The target is an effective hole mass of 0.32 mₑ for Sn2TeSe (single layer), with an accepted deviation of 0.01 mₑ. The required biaxial strain in its plane is found from a series of LDA calculations in GPAW 26.7.0. Prior to these calculations, all structures were relaxed with HSE06. Only the settings -1, 0, +1 and +2 % are available for runs.

The first run is made at -1 % and gives 0.15 mₑ. With the first run made at a limit of the range and its value too low, settings on only one side are left for consideration. 0 % is selected next. The result is 0.20 mₑ. A straight line through the last two runs reaches the target at about +2.4 %. The nearest available setting, +2 %, is used next and gives 0.32 mₑ. With this result inside the tolerance, the search is complete after three runs.